Calculations with PBE in Quantum ESPRESSO are carried out at several values of the strain along a shortest lattice vector under uniaxial stress until the electron affinity of MgSn2O3 (single layer) lies within 0.006 eV of 2.524 eV. Structural relaxation had been carried out earlier with LDA. Calculations are available at the following settings only: 0, +1, +2 and +4 %.

Starting at +2 %, one obtains 2.483 eV. Since the result is too low and its trend with the setting is not yet known, a further run follows at +4 %, with 2.426 eV. Drawing a straight line through the two latest results gives roughly +0.6 %. The run is made at +1 %, the nearest available, and returns 2.513 eV. Further along in the same direction, at 0 %, the result is 2.542 eV. Between the adjacent settings 0 % and +1 % the result passes through the target of 2.524 eV, but neither value is within the tolerance. The best available is +1 %, at 2.513 eV. By linear interpolation the target would be reached at about +0.6 %.